**Search over biaxial strain in the (001) plane for a prescribed mean nearest-neighbour distance of FeNi2Pt3 (Pmmm)**

At which biaxial strain in the (001) plane does the mean nearest-neighbour distance of FeNi2Pt3 (Pmmm) come to 2.6562 Å within 0.0007 Å? This was determined from a series of PBE calculations performed with VASP 6.6.1. Runs are available at 0, +0.5, +1 and +1.5 % and at no other settings.

The initial setting of +1.5 % results in 2.6624 Å. Given that stretching a crystal usually moves its atoms apart, and that the value found so far is too high, the search continues at +0.5 %. The result there is 2.6560 Å. As this falls within the tolerance, the search stops, having taken two runs in total. An interpolation of the results places the exact target of 2.6562 Å at about +0.531 %.